The aim is the share of Sr replaced by Ca at which SrO (rock salt) has a density of 5.1 g/cm³ (tolerance 0.1 g/cm³). Runs were done with PBEsol in Quantum ESPRESSO. Only 0, 25, 50, 75 and 100 % can be run, and nothing in between.

I began at 75 % and got 3.9 g/cm³. Below the target, and one run cannot tell which way to move. At 25 %: 4.7 g/cm³. From a linear estimate the target lies at about 0 %, so next is 0 %, the closest available. It gives 5.1 g/cm³. So 0 % is the answer, giving 5.1 g/cm³ against a target of 5.1 g/cm³, after three runs.